One candidate at a time, calculations with mBEEF in VASP 6.6.1 determine the density until one of 11 crystals that contain tantalum gives 19.3 g/cm³ within 0.3 g/cm³. Below, the table shows the mean atomic mass of each candidate, available beforehand.

| candidate | structure | mean atomic mass (u) |
|---|---|---|
| Ta3Mo2 | I4/mmm | 147 |
| BaTa2PbO6 | P4/mmm | 80 |
| TiTaW2 | Heusler | 149 |
| BaCaTa2O6 | P4/mmm | 64 |
| Ta2C | R-3m | 125 |
| TaNb6 | I4/mmm | 105 |
| TiTaSi | P-62m | 86 |
| TaS | NiAs type | 107 |
| Ta2CrRuN2 | P4mm | 90 |
| Ti2Ta3 | I4/mmm | 128 |
| TaPt | P4/nmm | 188 |

Among crystals that contain tantalum, a higher mean atomic mass mostly goes with a higher density, according to earlier results. The search uses this to choose candidates.

1. The first candidate is TaS. Its density is 11.9 g/cm³.
2. Since the value lies below the target, the search picks TaPt, whose mean atomic mass of 188 u is higher. It gives 19.4 g/cm³.

With this match, the search concludes after two runs.